This search looked among 9 crystals of space group I4/mmm for one with a maximum atomic spin moment of 0.801 μB, within 0.100 μB, calculating one candidate after another with PBEsol in SIESTA. These calculations used structures relaxed previously with r2SCAN.

The table below lists the density of states near the Fermi level of each candidate, taken from earlier calculations.

| candidate | DOS within 0.2 eV of the Fermi level (states/eV per atom) |
|---|---|
| Ba2Fe2H2Se2O | 0.345 |
| Sc2NiO4 | 0.197 |
| Sr2VO4 | 0.315 |
| In2FeF4 | 0.732 |
| Fe2PdPt5 | 1.081 |
| MnFe2Pt5 | 0.880 |
| La2NiO4 | 0.233 |
| MnCo5Pt2 | 1.211 |
| Y2NiO4 | 0.219 |

Previous results for crystals of space group I4/mmm indicated that the maximum atomic spin moment mostly rose with the density of states near the Fermi level, those with a higher density of states near the Fermi level having a larger maximum atomic spin moment. The search followed this.

1. The first candidate was Y2NiO4, with a maximum atomic spin moment of 0.680 μB.
2. Being too low, the result pointed to a higher density of states near the Fermi level. La2NiO4 (0.233 states/eV per atom) was calculated next and gave 0.706 μB.

This one fell within the tolerance and was taken as the result of the search for 0.801 μB.